The task is to find, among 14 crystals that contain silver, a crystal with an elastic constant C11 of 162.38 GPa, within 6.00 GPa. Each candidate is calculated in turn with PET-OMat-S in UPET.

Earlier calculations give the formation energy of each candidate, listed below.

```
candidate	structure	formation energy (eV/atom)
AlAgPtRu	F-43m	-0.1558
AgI	zinc blende	-0.3786
Ni3AgN	Pm-3m	-0.0005
AgAu7	Fm-3m	-0.0284
Ti2AlAg	P4/mmm	-0.1935
Ni2AgSn	F-43m	0.0910
AlAgHg2S4	I-42m	-0.4435
AlCd2AgS4	I-42m	-0.7109
Al2Cu2Ag	R3m	-0.0598
In2AgAuSn2	P-6m2	0.0001
Al4AgPd	P4/mmm	-0.1607
SrAg2BiP	I4mm	-0.3390
Mg3Ag2Se4	P-43m	-0.8080
NiCu2Ag	P4/mmm	0.1267
```

For crystals that contain silver, earlier results suggest a simple guide: a higher formation energy usually comes with a higher elastic constant C11.

The first candidate is AlCd2AgS4, with an elastic constant C11 of 72.21 GPa.

Too low. We move to SrAg2BiP, whose formation energy is higher at -0.3390 eV/atom, and get 78.66 GPa.

Since the result is below the target, we pick a crystal with a higher formation energy, namely Ni3AgN (-0.0005 eV/atom). It gives 290.33 GPa.

Linear estimate from the last two results: a formation energy of about -0.2051 eV/atom. The nearest remaining candidate is Ti2AlAg, with -0.1935 eV/atom, and it gives 153.93 GPa.

Drawing a straight line through the two latest results suggests a formation energy of about -0.1815 eV/atom. The closest remaining candidate is Al4AgPd (-0.1607 eV/atom), which gives 162.08 GPa.

That meets the target of 162.38 GPa, and this crystal is the one we were after.